# Finding the strain along [001] under uniaxial stress that gives K2MgHfO4 (C2/m) a chosen band gap

The strain along [001] under uniaxial stress is adjusted until the band gap of K2MgHfO4 (C2/m) lies within 0.006 eV of 3.718 eV. Each run uses PBE as implemented in SIESTA 5.4.2. The available runs cover the settings -2, -1, 0, +1 and +2 %. No other setting can be run.

A first calculation is made at 0 %. It yields 3.744 eV. This value is too high. A single run does not show which way to go, so a second run is made at -1 %. It gives 3.714 eV. The target was 3.718 eV, and this result lies within the tolerance. The search therefore ends. Between the runs, the value 3.718 eV is crossed at about -0.87 %, according to interpolation.